**Finding a crystal with a chosen formation energy among crystals of space group R3**

Which of 13 crystals of space group R3 has a formation energy of -1.66 eV/atom, within 0.10 eV/atom? The formation energy is calculated with r2SCAN+rVV10 in VASP 6.6.1, one candidate at a time.

Earlier calculations give the volume per atom of each candidate, listed below.

| candidate | volume per atom (Å³) |
|---|---|
| Ge3SnO6 | 14.15 |
| PdIClO8 | 14.11 |
| Mg2SiGeO6 | 9.18 |
| NiIClO8 | 13.52 |
| Mg2SiSnO6 | 9.84 |
| Ni2Sb2Se3S3 | 21.56 |
| Ni2P2Se3S3 | 19.94 |
| Ru4Si3Sn | 14.09 |
| Ni2As2Se3S3 | 19.67 |
| PtIClO8 | 14.18 |
| GeSn3O6 | 15.99 |
| Ni2Bi2Se3S3 | 21.87 |
| Ru4Si3Ge | 13.29 |

Among crystals of space group R3, a larger volume per atom has in earlier results mostly gone with a higher formation energy. The search makes use of this. First, Ni2P2Se3S3 is calculated, giving -0.38 eV/atom. As the value is above the target, PtIClO8 is tried next, having a smaller volume per atom (14.18 Å³). It yields 0.05 eV/atom. Contrary to expectation, the result for PtIClO8 moved away from the target. This shows that the volume per atom alone is not decisive. The search proceeds. Since the result is too high, Mg2SiGeO6 is chosen next for its smaller volume per atom of 9.18 Å³. The result is -2.76 eV/atom. A linear estimate places the target at a volume per atom of about 11.14 Å³. Among the remaining candidates, Mg2SiSnO6 is nearest with 9.84 Å³, and its result is -2.73 eV/atom. This is too low, so a crystal with a larger volume per atom is taken next: Ge3SnO6, whose volume per atom is 14.15 Å³. It gives -1.60 eV/atom. This lies within the tolerance of the target, and the crystal is the one looked for. The search ends after five runs.